The task is to find a crystal with a formation energy of -0.962 eV/atom, within 0.100 eV/atom. There are 12 crystals that contain zirconium to choose from. We calculate them one by one with r2SCAN in VASP 6.6.1. The table shows the volume per atom for each candidate. These values come from earlier calculations.

\begin{tabular}{lr}
\hline
candidate & volume per atom (Å³) \\
\hline
ZrNbN2 (R-3m) & 11.361 \\
BaSrZrTiO6 (P4\_2/mmc) & 13.421 \\
Zr3Hf5Si8 (Pm) & 17.169 \\
ZrSi3Ge4 (Cm) & 18.717 \\
ZrHf2GeO8 (I-42m) & 10.829 \\
ZrTa2C3 (P-3m1) & 11.713 \\
ZrHfSi2O8 (Imm2) & 10.222 \\
ZrHf3O8 (Immm) & 12.517 \\
Zr2CN (P3m1) & 12.599 \\
ZrHf2NbN4 (P-6m2) & 11.418 \\
ZrTiTa2Si4 (Pmm2) & 16.021 \\
ZrTaZnPt (P4mm) & 17.388 \\
\hline
\end{tabular}

For crystals that contain zirconium, earlier results link volume per atom and formation energy. Where the volume per atom is larger, the formation energy is mostly higher too. This helps us pick candidates.

First we calculate BaSrZrTiO6. Its formation energy is -3.548 eV/atom.

The value is below the target. Next comes ZrTaZnPt, whose volume per atom is larger at 17.388 Å³. The result is -0.370 eV/atom.

The straight line through the last two results reaches the target at a volume per atom of about 16.649 Å³, and Zr3Hf5Si8 (17.169 Å³) is closest among those left. It gives -0.902 eV/atom.

This crystal meets the target of -0.962 eV/atom. The search ends after three runs.